The biaxial strain in the (001) plane at which the minimum optical phonon frequency of MoGe2 (I4/mmm) reaches 168 cm⁻¹, within 1 cm⁻¹, was sought by calculations at the PET-OMat-S level with UPET. The accessible settings are restricted to -1, -0.5, 0, +0.5 and +1 %, and no runs are possible at any other value.

A first calculation was made at -1 %, yielding 181 cm⁻¹.
A value above the target was obtained in the first run, which used a setting at one end of the range. The search is therefore continued on the one remaining side, with 0 %. The result is 174 cm⁻¹.
A linear estimate from the two most recent runs gives about +0.86 %. Since +1 % is the nearest available setting, it was used. The result was 163 cm⁻¹.
The last two results, joined by a straight line, place the target at about +0.55 %. At +0.5 %, the nearest setting available, 168 cm⁻¹ was obtained.
The tolerance is met, and the search is concluded with four runs in total.